Candidates are drawn from 10 films with (10-10) faces, and for each in turn the ionisation energy is calculated with HSE06@PBE in GPAW. The aim is a value of 8.408 eV, within 0.090 eV. The calculations start from structures relaxed beforehand with PBEsol.

The following table gives, for each candidate, the band gap as found in earlier calculations.

| candidate | crystal structure | film | band gap (eV) |
|---|---|---|---|
| AlInO3(10-10) | P6_3/mmc | 8.5 Å | 3.03 |
| Al6SeC3S2(10-10) | – | 10 Å, Al at the surface | 2.42 |
| LiIO3(10-10) | P6_3 | 9.4 Å | 5.27 |
| Ga2InN3(10-10) | – | 8 Å, In at the surface | 1.28 |
| AlGa5N6(10-10) | P31m | 14.3 Å | 3.41 |
| GaP(10-10) | wurtzite | 6.6 Å | 2.20 |
| BeO(10-10) | wurtzite | 9.3 Å | 7.31 |
| ZnTe(10-10) | P6_3mc | 11.1 Å | 2.17 |
| ZnSe(10-10) | wurtzite | 3.4 Å | 3.30 |
| NaLi2H3(10-10) | P-3m1 | 7.9 Å | 3.01 |

The choice is guided by earlier results for films with (10-10) faces, in which a larger band gap is mostly accompanied by a higher ionisation energy. For AlInO3(10-10), the first candidate, the ionisation energy comes out at 6.994 eV. With the result below the target, LiIO3(10-10) follows, having a band gap of 5.27 eV, which is larger. Its result is 7.546 eV. The value lies below the target, so BeO(10-10), whose band gap of 7.31 eV is larger, is calculated next, giving 8.410 eV. That result is within the tolerance, and this crystal is therefore the one sought.